At which share of Be replaced by Mg does the mean nearest-neighbour distance of BeO (wurtzite) come to 1.6911 Å, within 0.0100 Å? We find out with PBE in VASP. Only a fixed set of settings is available: 0, 25, 50, 75 and 100 %.

We start at 50 %. The result is 1.7468 Å. The value is too high. One run does not show which way to go, so we try 100 %. It gives 1.9900 Å. The value moves away from the target. We go the other way, to 0 %. The result is 1.6566 Å. Between 0 % and 50 % the value crosses the target. At 25 %, inside this range, we find 1.6852 Å. This meets the target of 1.6911 Å. The search ends.

For reference, the table collects all runs in order.

| share replaced (%) | mean nearest-neighbour distance (Å) |
|---|---|
| 50 | 1.7468 |
| 100 | 1.9900 |
| 0 | 1.6566 |
| 25 | 1.6852 |